Target: a density of 6.22 g/cm³ ± 0.01 g/cm³ for In2AsN (P3m1), by adjusting the biaxial strain in the (10-10) plane. Calculations: PET-OMAD-S, UPET 0.3.1. The calculations can be run at -1.5, -1, -0.5 and 0 % and at no other settings.

The first run, at 0 %, gives 6.19 g/cm³.

The value so far is too low. Since stretching a crystal usually lowers its density, the next setting is -0.5 %, which gives 6.22 g/cm³. With this result inside the tolerance, the search is complete.